This study identifies, by calculation, the biaxial strain in the (0001) plane required for the strain normal to the plane of Ag2BrCl (R-3m) to equal 5.8 % within 0.6 %. All runs use GFN1-xTB as implemented in tblite 0.8.0. The search is restricted to the discrete settings -3, -1.5, +1.5 and +3 %.

At +1.5 %, the first run returns -2.8 %. The result to date is too low. It is established that a crystal that is stretched in a plane usually gets thinner across it, so the search continues with -1.5 %, for which a value of 2.8 % is obtained. A linear estimate from the two latest runs gives approximately -3.1 %. Running at the nearest available setting, -3 %, yields 5.5 %. The result agrees with 5.8 % to within the tolerance, so the search ends here, after three runs in total.

The runs described above are listed below in the order in which they were carried out.

| strain (%) | normal strain (%) |
|---|---|
| 1.5 | -2.8 |
| -1.5 | 2.8 |
| -3 | 5.5 |